Which of 10 films with (11-20) faces has an electron affinity of 3.46 eV, within 0.03 eV? We calculate the electron affinity with PBEsol in VASP, one candidate after another. Earlier calculations give the band gap of each candidate, as the following table lists.

| candidate | crystal structure | film | band gap (eV) |
|---|---|---|---|
| GaAlN2(11-20) | R3m | 6.3 Å | 2.03 |
| CdSiP2(11-20) | – | 8 Å, P at the surface | 0.50 |
| ZnCdHgTe3(11-20) | P3m1 | 4.5 Å | 1.80 |
| MgZnSeS(11-20) | P3m1 | 7.9 Å | 2.62 |
| MgTiIn2N4(11-20) | P-6m2 | 5.3 Å | 0.24 |
| YH2Cl(11-20) | P6/mmm | 7.6 Å | 1.61 |
| ZnCdSe2(11-20) | P3m1 | 4.1 Å | 2.40 |
| MgO(11-20) | wurtzite | 13.2 Å | 3.15 |
| MgZnCd2S4(11-20) | P3m1 | 4.0 Å | 2.79 |
| SiGe2Sn3(11-20) | P3m1 | 8.6 Å, H-capped | 0.74 |

Earlier results establish a rule that holds for films with (11-20) faces: as the band gap rises, the electron affinity mostly falls. This rule steers the search.

Our first calculation, for YH2Cl(11-20), gives an electron affinity of 3.50 eV. We continue with ZnCdHgTe3(11-20), whose band gap is larger at 1.80 eV, because the last result is too high. This yields 3.45 eV. The result matches the target within the tolerance, which identifies this crystal as the one sought.